Share of Tl replaced by Ga needed for a given mean nearest-neighbour distance in TlS (I4/mcm)

Question: at which share of Tl replaced by Ga does the mean nearest-neighbour distance of TlS (I4/mcm) reach 2.778 Å, within 0.010 Å? Calculations with MACE-MPA-0 in MACE answer it. The accessible settings are limited to 0, 25, 50, 75 and 100 %.

The first run, at 100 %, gives 2.507 Å.

Since the first run sat at one end of the range and came out too low, only the settings on the opposite side are left. 75 % is next and gives 2.527 Å.

The change was in the right direction but too small, so the next run is further on, at 50 %. It gives 2.594 Å.

The step helped but did not reach the target. A run further on, at 25 %, yields 2.780 Å.

The target 2.778 Å is met within the tolerance, and the search ends.